A target strain normal to the plane for AlGa2As2P (Cm): search over the biaxial strain in the (001) plane

The task is set for AlGa2As2P (Cm). At which biaxial strain in the (001) plane does its strain normal to the plane come to −0.705 %, within 0.200 %? Calculations with PBEsol in VASP 6.6.1 are used to answer this. Calculations can be carried out at -2, -1, +1 and +2 %, and at no other settings.

At −2 %, a first value of 1.554 % is obtained.

−1 % is chosen next. The reason is that the current value is too high and a crystal that is stretched in a plane usually gets thinner across it. The run at −1 % gives 0.770 %.

A straight line through the last two results points to about +0.9 %. The closest available setting, +1 %, gives −0.757 %.

This lies within the tolerance of the target. The search is finished after three runs.